Among 15 crystals that contain gallium, the aim is to find a crystal with a density of 13.93 g/cm³, within 0.20 g/cm³. Each candidate is calculated in turn, using vdW-DF-C09 in SIESTA. The mean atomic mass of every candidate is already known and is listed in the table below.

| candidate | structure | mean atomic mass (u) |
|---|---|---|
| Sc2GaInO6 | P-3m1 | 37.04 |
| LuYGa2In4 | Pmm2 | 107.83 |
| GaIn2AsP2 | I-4m2 | 72.71 |
| Al2GaB3N6 | Cm | 20.01 |
| GaAgO2 | P4/mmm | 52.40 |
| MgAlGaO4 | R3m | 26.43 |
| AlGaIn2Sb4 | Amm2 | 101.67 |
| Ti2Ga | P6_3/mmc | 55.15 |
| GaSe | P6_3/mmc | 74.35 |
| GaInTe5 | I-4 | 117.51 |
| HfGaAu | P-6m2 | 148.39 |
| GaInAsP | Pmm2 | 72.61 |
| GaBP2 | R3m | 35.62 |
| GaSb | rock salt | 95.74 |
| YGa2 | P6/mmm | 76.12 |

The choice is guided by earlier results for crystals that contain gallium, where the density is mostly higher when the mean atomic mass is higher. Beginning with GaInTe5, the workflow obtains a density of 6.07 g/cm³. Since the result lies below the target, a crystal with a higher mean atomic mass is taken next: HfGaAu, at 148.39 u, which gives 13.98 g/cm³. This crystal satisfies the target within the tolerance, which ends the search after two runs.